# Which of the crystals of space group I4/mmm has the maximum zone-centre phonon frequency without LO shift we want

We search 11 crystals of space group I4/mmm for a maximum zone-centre phonon frequency without LO shift of 727 cm⁻¹, within 20 cm⁻¹, calculating one candidate at a time with HISS in the unnamed plane-wave code.

Earlier calculations tell us the mean nearest-neighbour distance of all the candidates. Let us write them down.

```
candidate	mean nearest-neighbour distance (Å)
Nb2V	2.7043
Sr2SiO4	2.0157
Bi2SeO2	2.4905
SiPb2O4	2.0068
Zr3Sn	3.0698
Zr3C2N	2.3088
Ti3C2N	2.1182
Ba2GeO4	2.1336
Zr3In	3.0808
Pt3Re	2.7165
WSi2	2.5688
```

Among crystals of space group I4/mmm, a larger mean nearest-neighbour distance mostly goes with a lower maximum zone-centre phonon frequency without LO shift, judging by earlier results. That guides our choice here.

We begin with Bi2SeO2 and get 450 cm⁻¹. The result is below the target, so we go for a smaller mean nearest-neighbour distance. With SiPb2O4, at 2.0068 Å, we get 740 cm⁻¹. This crystal fits 727 cm⁻¹, and the search ends here after two runs.